Tuning the minimum direct gap of Si2GeSnO8 (Imm2) through the pressure

To find the pressure at which Si2GeSnO8 (Imm2) attains a minimum direct gap of 3.19 eV, within 0.03 eV, we performed a series of PBEsol calculations with GPAW 26.7.0. Since runs are possible only at 0, 5, 10 and 15 GPa, the answer is restricted to these values.

An initial calculation at 0 GPa yields 2.54 eV. The opening run used an extreme setting and fell short of the target. This left settings on only one side to test, so 5 GPa was tried next and yielded 2.76 eV. A straight line through the last two results reaches the target at about 14.8 GPa. The nearest available setting is 15 GPa, which gives 3.17 eV. The result is thus within the tolerance, and the search concluded after three runs in total.